At which shear strain between [001] and [100] does the minimum direct gap of AlPbS2F (P4/mmm) reach 1.309 eV, within 0.008 eV? I answer this question with calculations using HSE06@PBE in GPAW 26.7.0. The atomic positions and cell shapes are those obtained by an earlier relaxation with PBEsol. Calculations are available only at the following settings: 0, +2.25, +4.5 and +6.75 %.

The run at 0 %, with which I began, gives 1.327 eV. I began at one end of the range of settings, and the result there was too high. All remaining candidates lie on the opposite side, so the second run uses +4.5 %. It gives 1.248 eV. The results at 0 % and +4.5 % fall on either side of the target. A run at +2.25 %, between them, gives 1.306 eV. This lies within the tolerance of the target, so I end the search here, after three runs. By interpolation, the setting that gives exactly 1.309 eV lies near +1.93 %.